### The strain along [001] under uniaxial stress at which W3Mo2Si10 (C2/m) reaches a target volume per atom

At which strain along [001] under uniaxial stress does the volume per atom of W3Mo2Si10 (C2/m) reach 13.37 Å³, within 0.01 Å³? This is answered by calculations with PET-OMAD-S in UPET. Calculations are available only at the following settings: -1, -0.5, 0, +0.5 and +1 %.

Starting at 0 %, the result is 13.33 Å³.

Because stretching a crystal usually gives it more volume, a result that is too low tells us which side to search next. The protocol takes +1 % and obtains 13.41 Å³.

The last two runs, joined by a straight line, point to roughly +0.50 %. The closest setting that can be used is +0.5 %, and it yields 13.37 Å³.

That is within the tolerance, and no further run is needed.